Searching sheets that contain nitrogen for a specified minimum direct gap

Among 8 sheets that contain nitrogen, one with a minimum direct gap of 1.667 eV to within 0.100 eV is sought. Candidates are calculated one after another, using r2SCAN+D3(BJ) in VASP. The table below lists the mean nearest-neighbour distance of each candidate, taken from earlier calculations.

```
candidate             form  mean nearest-neighbour distance (Å)
B2AsN             2 layers                                 1.59
ZrBrN             2 layers                                 2.35
ZrHf2TiBr4N4  single layer                                 2.27
AgNO2         single layer                                 1.47
BN            single layer                                 1.44
ZrIN              2 layers                                 2.42
FeSn2C6N6     single layer                                 1.35
ZrNCl             2 layers                                 2.34
```

The selection relies on a trend seen in earlier results for sheets that contain nitrogen: a larger mean nearest-neighbour distance mostly accompanies a smaller minimum direct gap.

The first candidate is ZrHf2TiBr4N4, with a calculated minimum direct gap of 1.784 eV.

Since the value exceeds the target, the search moves to a larger mean nearest-neighbour distance and takes ZrNCl (2.34 Å). Its result is 2.464 eV.

The result for ZrNCl moved away from the target, contrary to the rule of thumb, so the mean nearest-neighbour distance alone does not determine the outcome. The search continues. With the value too high, the next choice is ZrIN, whose mean nearest-neighbour distance of 2.42 Å is larger. The calculation gives 1.717 eV.

The value is within the tolerance of the target, so this is the crystal that was looked for, and three runs were needed.